Calculations with AM05 in VASP, performed for one candidate at a time, were used to find which of 16 crystals of four elements has a degree of spin polarisation near the Fermi level of 89 %, within 3 %.

Known values of the mean atomic mass for all candidates are given in the following table.

```
candidate,structure,mean atomic mass (u)
FeCoNi5Pd,P4/mmm,64.3
MnAgPtGe,F-43m,107.6
MnCoAgGe,F-43m,73.6
FeCo3Ni3Pt,P4mm,75.5
AlCoAgPt,F-43m,97.2
TiNbAl2Co4,P4/mmm,53.8
MnFe2CoPt2,P4/mmm,102.6
Sr2FeBiO6,Fm-3m,53.6
MnAl2FeSn2,P-4m2,67.0
K2LiFeH6,P4/mmm,14.7
Sr2FeRuO6,Fm-3m,42.8
MnNiAgGe,F-43m,73.5
Mn2CoIrGe2,P-6m2,84.4
MnFeAgGe,F-43m,72.8
MnCoNiPt,Pmmm,91.9
LaMnPO,P4/nmm,60.2
```

For crystals of four elements, earlier results indicate that the degree of spin polarisation near the Fermi level is mostly lower where the mean atomic mass is higher. This served as a guide in the search.

Starting with FeCo3Ni3Pt, we obtain a degree of spin polarisation near the Fermi level of 60 %.

Being too low, the value calls for a lower mean atomic mass. For Sr2FeBiO6, with 53.6 u, the result is 89 %.

This crystal is therefore the one sought, and the search ended after two runs.